# Finding the biaxial strain in the (001) plane at which LaS (rock salt) reaches a target volume per atom

To locate the biaxial strain in the (001) plane at which LaS (rock salt) attains a volume per atom of 25.39 Å³ within 0.09 Å³, we performed PBEsol calculations in the unnamed code at several settings. Runs are available at -2, -1, 0, +1 and +2 % and at no other setting.

The first run, at −2 %, gives 23.59 Å³. As the current result is too low and stretching a crystal usually gives it more volume, the search continues on the side this indicates, with −1 %. That run gives 24.02 Å³.

Fitting a straight line to the last two results suggests a setting of about +2.2 %. The run at +2 %, which is closest to this estimate, gives 25.34 Å³. With this value inside the tolerance, the search is complete after three runs.

Below, the runs are listed one by one in the order in which they were made.

| strain (%) | volume per atom (Å³) |
|---|---|
| −2 | 23.59 |
| −1 | 24.02 |
| 2 | 25.34 |